The aim is to find which of 12 crystals that contain calcium has a minimum direct gap of 2.24 eV to within 0.30 eV. Candidates are taken one at a time and calculated with HSE06 in Quantum ESPRESSO 7.5. Structural relaxation was done beforehand with r2SCAN.

Each candidate's mean atomic mass is already available and is shown in the table.

| candidate | structure | mean atomic mass (u) |
|---|---|---|
| CaNbVO6 | Cm | 31.1 |
| CaTiO3 | R3c | 27.2 |
| CaCo2O4 | Pnma | 31.7 |
| Ca3P2 | P-3m1 | 36.4 |
| CaC2 | C2/c | 21.4 |
| CaZnHgS3 | P3m1 | 67.0 |
| CaF2 | rutile | 26.0 |
| CaZn2P2 | P-3m1 | 46.6 |
| CaH2 | Pnma | 14.0 |
| CaCo2O4 | spinel | 31.7 |
| KCaF3 | cubic perovskite | 27.2 |
| CaCo2S4 | spinel | 40.9 |

In crystals that contain calcium, as earlier results show, the minimum direct gap mostly decreases as the mean atomic mass becomes higher. This served as our guide in the search.

For KCaF3, the first candidate, the calculated minimum direct gap is 8.49 eV. The result is above the target. We therefore pick CaZnHgS3, whose mean atomic mass is higher at 67.0 u, and obtain 1.64 eV. Since the value is too low, the next choice is CaZn2P2, with a lower mean atomic mass of 46.6 u. Its result is 1.82 eV. The last result falls short, so we go to CaCo2S4, where the mean atomic mass is lower (40.9 u). The calculation gives 2.16 eV. This crystal is the one the search was after. Finding it took four runs in total.